## Tuning the minimum direct gap of LiNbO2 (P6_3/mmc) by biaxial strain in the (0001) plane

The question is at which biaxial strain in the (0001) plane the minimum direct gap of LiNbO2 (P6_3/mmc) equals 1.59 eV, to within 0.01 eV. It is answered by RPBE calculations carried out in PySCF. The crystal structures were relaxed beforehand with PBE. Runs are available only at the following settings: -1, -0.5, 0, +0.5 and +1 %.

At 0 %, the calculated value is 1.66 eV.

This is above the target. One run does not show in which direction to move, so a second run is made at −0.5 %. It gives 1.69 eV.

A straight line through the last two runs reaches the target at about +1.17 %. The nearest available setting is +1 %, which gives 1.59 eV.

The tolerance is met. No further runs are made.